We search 10 crystals that contain cadmium for a transverse speed of sound of 2.041 km/s, within 0.060 km/s, using PBE calculations in the unnamed plane-wave code, one candidate after another. Earlier calculations give the mean nearest-neighbour distance of each candidate, listed in the table below.

\begin{tabular}{lr}
\hline
candidate & mean nearest-neighbour distance (Å) \\
\hline
Al2CdS4 (spinel) & 2.4581 \\
Zn4Cd3HgSe8 (R3m) & 2.5339 \\
CrAl3Cd2S8 (R-3m) & 2.4491 \\
NbVZnCdO7 (P1) & 1.8308 \\
Cd2Hg3Te3Se2 (Cm) & 2.7524 \\
Eu3CdO4 (Pm-3m) & 2.5199 \\
Mg2Zn3CdO6 (C2) & 2.0063 \\
Cd6TeSe2S3 (Cm) & 2.6234 \\
Cd2Sn2As3P (C2) & 2.6079 \\
Cd3TeSeS (Cm) & 2.6526 \\
\hline
\end{tabular}

In earlier results for crystals that contain cadmium, crystals with a larger mean nearest-neighbour distance mostly show a lower transverse speed of sound. That is the rule used here to select candidates.

The search begins with Cd6TeSe2S3, whose transverse speed of sound is 1.735 km/s.

Since the result is too low, we pick a crystal with a smaller mean nearest-neighbour distance, namely Al2CdS4 (2.4581 Å), and get 3.103 km/s.

A straight line through the last two results puts the target at a mean nearest-neighbour distance of about 2.5864 Å. Among the candidates left, Cd2Sn2As3P comes nearest (2.6079 Å), and it gives 2.142 km/s.

After three runs, the search stops without a match. The results so far and the rule behind the search say that the wanted crystal should have a mean nearest-neighbour distance between 2.6079 Å and 2.6234 Å. None of the untried candidates falls in that range. The closest result was that of Cd2Sn2As3P, with 2.142 km/s.